Calculations with r2SCAN, performed in VASP, are used to find the pressure that brings the volume per atom of W3MoO12 (I4mm) to 13.85 Å³ within 0.02 Å³. The set of settings for which runs are possible is limited to 0, 2, 4 and 6 GPa.

The initial run is performed at 0 GPa and gives 14.04 Å³.

It is known that pressure lowers the volume per atom. With the value so far too high, 2 GPa was therefore calculated next, giving 13.86 Å³.

The result therefore agrees with the target of 13.85 Å³ within the tolerance, so no further runs were made. In total, two runs were required.